Selection of a crystal by band gap from crystals of three elements

Among 13 crystals of three elements, one with a band gap of 1.387 eV, within 0.100 eV, is sought. The band gap is calculated for one candidate after another with r2SCANh in the unnamed plane-wave code. Prior to these calculations, the structures had been relaxed with r2SCAN.

The mean atomic mass of each candidate is already known and is listed below.

```json
[
  {"candidate": "Sc2GeTe", "structure": "I-42d", "mean atomic mass (u)": 72.5},
  {"candidate": "GaCuO2", "structure": "R-3m", "mean atomic mass (u)": 41.3},
  {"candidate": "Zn2HgTe3", "structure": "P1", "mean atomic mass (u)": 119.0},
  {"candidate": "ScAl5N6", "structure": "P3m1", "mean atomic mass (u)": 22.0},
  {"candidate": "Lu2GeTe", "structure": "I-42d", "mean atomic mass (u)": 137.5},
  {"candidate": "Mg2TeSe", "structure": "I-42d", "mean atomic mass (u)": 63.8},
  {"candidate": "Ga2In3P5", "structure": "Imm2", "mean atomic mass (u)": 63.9},
  {"candidate": "BaTiO3", "structure": "cubic perovskite", "mean atomic mass (u)": 46.6},
  {"candidate": "Ga2In3As5", "structure": "Imm2", "mean atomic mass (u)": 85.9},
  {"candidate": "SrHfO3", "structure": "Pnma", "mean atomic mass (u)": 62.8},
  {"candidate": "ZnSnSb2", "structure": "I-42d", "mean atomic mass (u)": 106.9},
  {"candidate": "AlBiO3", "structure": "R3c", "mean atomic mass (u)": 56.8},
  {"candidate": "HfSi4C5", "structure": "I-4", "mean atomic mass (u)": 35.1}
]
```

For crystals of three elements, a higher mean atomic mass has mostly been found together with a smaller band gap. The next candidate is chosen on this basis. As the first candidate, ScAl5N6 is calculated, and its band gap comes out as 4.156 eV. As the value is too high, Ga2In3As5 is calculated next, its mean atomic mass being higher at 85.9 u. The result is 0.731 eV. A mean atomic mass of about 73.7 u is estimated for the target by a straight line through the last two points. Sc2GeTe, with 72.5 u, comes nearest and yields 1.156 eV. A straight line through the last two results places the target at a mean atomic mass of about 65.2 u. Of the remaining candidates, Ga2In3P5 comes nearest (63.9 u) and gives 1.835 eV. The search ends without a match. The mean atomic mass of the wanted crystal is placed between 63.9 u and 72.5 u by the results so far and by the rule that guided the search. None of the candidates not yet tried lies in that range. Closest was Sc2GeTe, at 1.156 eV.